## Finding the biaxial strain in the (0001) plane that gives GaInSbP (P3m1) a wanted maximum zone-centre phonon frequency without LO shift

Question: at what biaxial strain in the (0001) plane is the maximum zone-centre phonon frequency without LO shift of GaInSbP (P3m1) equal to 323.42 cm⁻¹, within 0.80 cm⁻¹? Method: PBEsol calculations with VASP 6.6.1. Only the settings -2.4, -1.2, 0, +1.2 and +2.4 % are available for runs.

The search begins at 0 %, which gives 327.02 cm⁻¹. This is above the target, but one point does not give a direction. A second run at −2.4 % gives 335.55 cm⁻¹. A straight line through the last two runs reaches the target at about +1.0 %. The nearest available setting is +1.2 %, which gives 323.46 cm⁻¹. That is close enough to the target of 323.42 cm⁻¹, and we are done after three runs.